At which pressure does the mean nearest-neighbour distance of Ta2InBiSe8 (P2) reach 2.6199 Å, within 0.0004 Å? Calculations with MACE-MPA-0+D3(BJ) in MACE are used to find out. For this, the options are 0, 0.5, 1, 1.5 and 2 GPa, with nothing outside that list.

At 0 GPa, the first result is 2.6244 Å.

1 GPa comes next, because the value is too high and pressure usually brings the atoms closer together. This run gives 2.6199 Å.

That is within tolerance of the target, so the search stops here after two runs.